Search among crystals that contain aluminium for a target minimum direct gap

The aim is to find, among 12 crystals that contain aluminium, one with a minimum direct gap of 2.29 eV within 0.10 eV. Candidates are calculated one at a time with PBEsol in VASP. The table below lists the formation energy for each candidate, taken from earlier calculations.

```
candidate       structure  formation energy (eV/atom)
Al3GaInAs5           Imm2                     -0.3498
LiAlO2                R3m                     -2.5338
ScAlGa4In2Se12         P1                     -0.6260
YAl2GaN4             Pmm2                     -1.0115
AlGaIn3N5             R3m                     -0.3471
Ga3AlN4             P-43m                     -0.8389
ScAl2GaN4             R3m                     -1.2075
AlInSe3                Cm                     -0.6089
Al2GaN3            I4/mmm                     -0.9798
Al2Si2O7             C2/c                     -2.9891
Al5As4P               R3m                     -0.4577
Al7Sb2As2P3           R3m                     -0.3438
```

Within crystals that contain aluminium, earlier data show that crystals with a higher formation energy mostly have a smaller minimum direct gap. This is used to direct the search.

For the first candidate, ScAlGa4In2Se12, the minimum direct gap is found to be 0.84 eV. As the value is below the target, ScAl2GaN4 is tried next, having a lower formation energy (-1.2075 eV/atom). It yields 2.22 eV. With the target at 2.29 eV, this result is close enough, and the search concludes with this crystal.